Which of the crystals that contain magnesium comes closest to the wanted elastic constant C11

Which of 12 crystals that contain magnesium has an elastic constant C11 of 60.9 GPa, within 10.0 GPa? The elastic constant C11 is calculated with SevenNet-0+D3(BJ) in SevenNet 0.13.0, one candidate at a time.

For each candidate, the mean nearest-neighbour distance is already available from previous calculations.

```
candidate     structure  mean nearest-neighbour distance (Å)
Mg2ZrSiO6            R3                                 1.89
MgI2          CdI2 type                                 2.92
Rb2BaMgP2O8       P-3m1                                 1.86
Mg2SiGeO6            R3                                 1.86
BaSr2MgGe2O8      P-3m1                                 1.94
MgSc4ZnO8         F-43m                                 2.05
MgZnAl4O8         F-43m                                 1.93
MgZnGa4O8         F-43m                                 1.99
Mg2Zn2CdO5          R3m                                 2.00
MgCl2         CdI2 type                                 2.50
MgZnRh4O8         F-43m                                 2.02
MgBr2         CdI2 type                                 2.68
```

In earlier results for crystals that contain magnesium, the mean nearest-neighbour distance and the elastic constant C11 mostly move in opposite directions: a larger mean nearest-neighbour distance comes with a lower elastic constant C11. The search uses this.

MgSc4ZnO8 is calculated first and gives an elastic constant C11 of 208.7 GPa. The result exceeds the target. The next candidate should have a larger mean nearest-neighbour distance, and MgCl2, at 2.50 Å, is chosen. It yields 65.7 GPa. The search is complete. This crystal is the one that was looked for.